**A screen of crystals with the wurtzite structure for a target shear modulus**

The question is which of 8 crystals with the wurtzite structure has a shear modulus of 20.45 GPa, within 1.00 GPa. The shear modulus is calculated for one candidate at a time with SevenNet-0 in SevenNet.

Each candidate has a volume per atom from earlier calculations. These values are collected in the table.

| candidate | volume per atom (Å³) |
|---|---|
| AlN | 10.6 |
| MgS | 23.1 |
| AlP | 20.8 |
| BeS | 14.5 |
| AlAs | 23.6 |
| AlSb | 30.3 |
| MgSe | 27.0 |
| BeSe | 17.5 |

For crystals with the wurtzite structure, the volume per atom and the shear modulus tend to move in opposite directions. A larger volume per atom usually means a lower shear modulus. The search uses this pattern.

Candidate one is AlSb. The calculated value is 17.52 GPa. A result that is too low calls for a smaller volume per atom. The candidate MgSe has 27.0 Å³. It yields 19.66 GPa. This crystal is the one that was looked for.